## InGaZnO4 (R3m): finding the biaxial strain in the (10-10) plane that gives the wanted in-plane stress

Target: an in-plane stress of -2.1 GPa for InGaZnO4 (R3m), within 0.2 GPa. To get there, the biaxial strain in the (10-10) plane is changed and each run is calculated in VASP with SOGGA11. We can set up runs at -1, -0.5, +0.5 and +1 % and at no other setting.

At -0.5 % the result is -1.1 GPa.

So far the value is too high. Known from physics: more stretching needs more tensile stress. Next run uses -1 % and gives -2.0 GPa. Close enough to -2.1 GPa. Stopped after two runs.